# The pressure that gives BaAl2SnO6 (P4/mmm) a chosen mean nearest-neighbour distance

At which pressure does the mean nearest-neighbour distance of BaAl2SnO6 (P4/mmm) reach 1.9790 Å? A deviation of 0.0020 Å is allowed. The runs use r2SCAN in GPAW. The settings at which a calculation may be performed are restricted to 0, 4, 8 and 12 GPa.

The first run is at 0 GPa. It gives 2.0101 Å.

So far the result was too high. It is known that pressure usually brings the atoms closer together. That pointed to 4 GPa as the next setting. The run gave 1.9974 Å.

A linear estimate from the last two runs points to about 9.8 GPa. The run at 8 GPa is the nearest possible. Its value is 1.9859 Å.

The last two runs give a straight line. That line hits the target at roughly 10.4 GPa. So the next run is at 12 GPa. It yields 1.9752 Å.

Between 8 GPa and 12 GPa there is no other setting. The target, 1.9790 Å, falls between their results. Neither is close enough. The best result is 1.9752 Å, from 12 GPa. Interpolating linearly gives an estimate of about 10.6 GPa.